Share of As replaced by N and the heat capacity at 300 K of GaAs (zinc blende)

This search determines the share of As replaced by N that brings the heat capacity at 300 K of GaAs (zinc blende) to 20.2 J/(K·mol of atoms) (tolerance 0.3 J/(K·mol of atoms)). Each run is a PET-OMAD-S calculation in UPET. Runs are available only at 0, 25, 50, 75 and 100 %.

The first run, at 50 %, gives 21.7 J/(K·mol of atoms). This is too high, and one run does not show which way to go, so a second run is made at 25 %. It gives 22.6 J/(K·mol of atoms). A linear estimate from the last two runs puts the target near 92 %. The closest setting available is 100 %, and it yields 18.0 J/(K·mol of atoms). The last two results, joined by a straight line, point to about 64 %. We run the nearest available setting, 75 %, and obtain 20.2 J/(K·mol of atoms). This is within the tolerance, and the search ends.